### Screening crystals of the Cu3Au type for a target density

Calculations with SevenNet-0 in SevenNet were made one candidate at a time to find which of 14 crystals of the Cu3Au type had a density of 8.636 g/cm³, with a tolerance of 0.400 g/cm³.

Before the search, the mean atomic mass of every candidate was available. These values are listed in the table that follows.

```
candidate  mean atomic mass (u)
AuPt3                    195.55
CrRh3                     90.18
Pd3Sn                    109.49
Co3Au                     93.44
Fe3Si                     48.91
MnPt3                    160.04
MnZn3                     62.77
CoRh3                     91.92
NiCu3                     62.33
Al3Cu                     36.12
SrBi3                    178.64
ScIn3                     97.35
Fe3Sn                     71.56
LaIn3                    120.84
```

Previous results had indicated that, among crystals of the Cu3Au type, a higher mean atomic mass usually meant a higher density, and candidates were chosen with this in view.

1. The first crystal calculated was Pd3Sn. Its density came out at 10.972 g/cm³.
2. The result exceeded the target, and a candidate with a lower mean atomic mass was chosen, CoRh3 at 91.92 u. This gave 11.394 g/cm³.
3. Contrary to the rule of thumb, CoRh3 gave a value further from the target. The mean atomic mass was thus not the only factor, and the search continued. Since the result was too high, the search moved to MnZn3, a crystal with a lower mean atomic mass of 62.77 u. Its value was 7.548 g/cm³.
4. A straight line through the last two results put the target at a mean atomic mass of about 71.02 u. Of the candidates left, Fe3Sn came nearest, at 71.56 u, and it gave 8.571 g/cm³.

This result met the target of 8.636 g/cm³ within the tolerance, so the crystal sought had been identified after four runs.